The share of Ti replaced by Nb that brings the volume per atom of TiC (rock salt) to 9.89 Å³ ± 0.05 Å³ is sought, using PBEsol in VASP 6.6.1. Calculations can be set up at 0, 33.3, 66.7 and 100 % and at no other settings.

At 66.7 %, the result is 10.66 Å³. The result exceeds the target. A second run at 0 %, to find the direction, gives 9.90 Å³. With this result inside the tolerance, the search ends. It took two runs.